### Targeting a prescribed lattice parameter c of WSnO5 (I4mm) via the pressure

For WSnO5 (I4mm), the pressure required for a lattice parameter c of 8.72 Å within 0.03 Å is located by successive PBE runs in VASP. Calculations are available only at the following settings: 0, 3, 6 and 9 GPa.

The first setting, 0 GPa, yields 9.38 Å. The result so far is too high. Given that pressure usually shortens the lattice parameters, 3 GPa is chosen next and yields 9.18 Å.

A linear fit to the two most recent results places the target near 9.9 GPa. At 9 GPa, the nearest setting available, the result is 8.73 Å. As this is within tolerance of the target value, no further runs are needed.

The complete run sequence, in order of execution, is given below.

\begin{tabular}{lr}
\hline
pressure (GPa) & c (Å) \\
\hline
0 & 9.38 \\
3 & 9.18 \\
9 & 8.73 \\
\hline
\end{tabular}